# Selecting from crystals that contain zinc by volume per atom

The task is to find, among 10 crystals that contain zinc, a crystal with a volume per atom of 23.4 Å³ within 0.6 Å³. We use optB88-vdW in SIESTA and treat the candidates one by one.

We know the mean atomic mass of all candidates in advance, as the table below shows.

```
candidate,structure,mean atomic mass (u)
CaZnO2,P-4m2,34
ZnCdTe2,P-4m2,108
ZnS,wurtzite,49
ZnCd2Cl6,C2/m,56
ZnCd3S4,Cm,66
ZnCu2Cl6,C2/m,45
ZnSnS2,P-6m2,62
CdZnS2,R3m,60
ZnBeO2,Pmn2_1,27
ZnSe,wurtzite,72
```

The choice of candidates draws on earlier results for crystals that contain zinc: within this group, a larger volume per atom mostly accompanies a higher mean atomic mass.

A first calculation, for ZnSe, returns 24.1 Å³. We are above the target and move to ZnCd3S4, whose mean atomic mass of 66 u is lower. This gives 24.6 Å³. Against the rule of thumb, the result for ZnCd3S4 moves away from the target. The mean atomic mass is thus only part of the picture, and we go on. Since the result exceeds the target, the next candidate has a lower mean atomic mass. We take ZnSnS2 (62 u) and find 27.5 Å³. The rule of thumb fails for ZnSnS2, whose result lies further from the target. The mean atomic mass therefore does not determine everything, and we carry on. We are above the target and move to ZnS, whose mean atomic mass of 49 u is lower. This gives 20.5 Å³. A straight line through the last two results puts the target at a mean atomic mass of about 54 u. Among the remaining candidates, ZnCd2Cl6 comes nearest (56 u), and it gives 23.1 Å³. Here the result agrees with the target of 23.4 Å³, which identifies this crystal as the one sought.